For FeNi (R-3m), the biaxial strain in the (0001) plane was sought at which the maximum atomic spin moment equals 2.35 μB to within 0.01 μB, using GPAW with PBEsol. Runs can be carried out at 0, +0.5, +1 and +1.5 % and at no other settings.

At +1 %, the first calculation yielded 2.41 μB. As the result lies above the target and the trend is not yet known, a second point was calculated at +0.5 %, with the result 2.38 μB. A straight line through the last two runs reaches the target at about 0.00 %. The nearest available setting, 0 %, gave 2.35 μB. The required value of 2.35 μB is reproduced within the tolerance. No further settings were tried.

The sequence of runs is reproduced in the table that follows.

| strain (%) | max. spin moment of an atom (μB) |
|---|---|
| 1 | 2.41 |
| 0.5 | 2.38 |
| 0 | 2.35 |